Using PBE in GPAW, we determined the share of P replaced by As required for the lattice parameter a of SiP (single layer) to equal 3.5605 Å within 0.0100 Å. Runs are available at 0, 33.3, 50, 83.3 and 100 % and at no other settings.

The search started at 83.3 %, where the value obtained was 3.6675 Å. With the value too high and only one run available, the direction was uncertain, so a second calculation was carried out at 50 %. It gave 3.6140 Å.

The last step moved in the right direction but not far enough, so the next calculation was made further on, at 33.3 %. It gave 3.5897 Å. The last two results, joined by a straight line, point to about 13 %. A calculation at the nearest available setting, 0 %, gave 3.5369 Å. No setting met the tolerance. The target of 3.5605 Å lies between the results for 0 % and 33.3 %, which are neighbouring settings, but neither result is close enough. The nearer of the two is 0 %, with 3.5369 Å, and linear interpolation between them places the target at about 15 %.